Can one of 11 crystals that contain tungsten reach a Young's modulus of 342.4 GPa? A match within 10.0 GPa counts. We test candidates one after another with PET-OMat-S, run in UPET 0.3.1.

For each candidate, the formation energy comes from earlier calculations. They are listed here.

```
candidate   structure  formation energy (eV/atom)
WMoSiC           P3m1                     -0.0905
Ta7W             P2/m                     -0.0129
Ta8NbWC10        P2/m                     -0.5380
HfW5Si9          Fmm2                     -0.2158
Hf3Al2W3C4      P-3m1                     -0.4581
Zr2Fe8WMo        P3m1                     -0.0755
Ta5W2C7          R-3m                     -0.3756
Nb3W3C5            Cm                     -0.2198
Ta2W3            C2/m                     -0.0748
CoIr3W2          R-3m                      0.1086
TaWMo2N4         Amm2                     -0.5788
```

Earlier results for crystals that contain tungsten show a pattern. Those with a higher formation energy mostly have a lower Young's modulus. This guides the choice of the next candidate.

For Ta2W3, the first candidate, the Young's modulus is 229.7 GPa. The result is below the target. We turn to a crystal with a lower formation energy: Ta5W2C7, at -0.3756 eV/atom. Its result is 428.7 GPa. A linear estimate points to a formation energy near -0.2452 eV/atom. The nearest remaining candidate is Nb3W3C5, with -0.2198 eV/atom. Its result is 346.7 GPa. This is the crystal the search was looking for.